I had 16 yttrium-doped crystals and wanted one with a change in volume per atom of 2.50 %, give or take 0.20 %. Using r2SCAN in the unnamed plane-wave code, I calculated the change in volume per atom for one candidate after another. Here is the distance to the site's neighbours of each candidate, as found in earlier calculations.

| candidate | crystal structure | defect | mean distance to neighbours (Å) |
|---|---|---|---|
| LaTe | rock salt | Y-doped, cell of 32 atoms | 3.1526 |
| LuS | rock salt | Y-doped, cell of 32 atoms | 2.7257 |
| ScTaO4 | P2/c | Y-doped, cell of 24 atoms | 2.2420 |
| LaCO | C2/m | Y-doped, cell of 24 atoms | 2.3141 |
| Pt | fcc | Y-doped, cell of 36 atoms | 2.8253 |
| Sc9ZrIn2 | P4/mmm | Y-doped, cell of 24 atoms | 3.2610 |
| Th3Na | Cu3Au type | Y-doped, cell of 32 atoms | 3.5557 |
| HfB2 | P6/mmm | Y-doped, cell of 54 atoms | 2.5521 |
| InP | zinc blende | Y-doped, cell of 32 atoms | 2.6916 |
| Ba3P4 | Fdd2 | Y-doped, cell of 28 atoms | 3.0965 |
| BaZrO3 | I4/mcm | Y-doped, cell of 40 atoms | 2.2138 |
| Mg2Zn5O7 | R3m | Y-doped, cell of 42 atoms | 2.1360 |
| SrNb3O6 | R3m | Y-doped, cell of 70 atoms | 2.5885 |
| CaB3C3 | R3m | Y-doped, cell of 28 atoms | 2.7324 |
| CaSc2O4 | Cmcm | Y-doped, cell of 42 atoms | 2.3384 |
| Ta2O5 | Cmmm | Y-doped, cell of 28 atoms | 2.2274 |

For yttrium-doped crystals, earlier results show a clear tendency: a larger distance to the site's neighbours mostly comes with a smaller change in volume per atom. I let this guide the choice. I began with Y-doped Mg2Zn5O7 and got 2.90 %. That is too high, so next comes a crystal with a larger distance to the site's neighbours: Y-doped ScTaO4, with 2.2420 Å. It gives 2.41 %. That value is what I was looking for, so the search ends with this crystal.